## Screening crystals that contain aluminium by minimum direct gap

Goal: a minimum direct gap of 0.521 eV, to within 0.060 eV. The candidates are 10 crystals that contain aluminium. LDA calculations in CP2K are run for one at a time.

We start from earlier calculations. They give the following formation energy for the candidates.

| candidate | formation energy (eV/atom) |
|---|---|
| Al2GaAs2P (P3m1) | -0.48 |
| Ga3AlN4 (Cm) | -1.05 |
| AlAgSeS (I2_12_12_1) | -0.73 |
| AlIn2AsP2 (P3m1) | -0.30 |
| Al4As3P (Pmm2) | -0.53 |
| AlSe (Pnnm) | -0.63 |
| YAlN2 (R-3m) | -1.68 |
| InAlSb2 (Pmn2_1) | -0.13 |
| Al2AsP (Pmn2_1) | -0.56 |
| YAl4BN6 (P3m1) | -1.42 |

Earlier results for crystals that contain aluminium show a trend. Those with a higher formation energy mostly have a smaller minimum direct gap. This guides the choice.

Candidate one is AlSe. Its calculated minimum direct gap is 1.642 eV.

Too high. We move to a higher formation energy and pick InAlSb2 (-0.13 eV/atom). The result is 0.484 eV.

That is close enough to 0.521 eV. The search ends after two runs.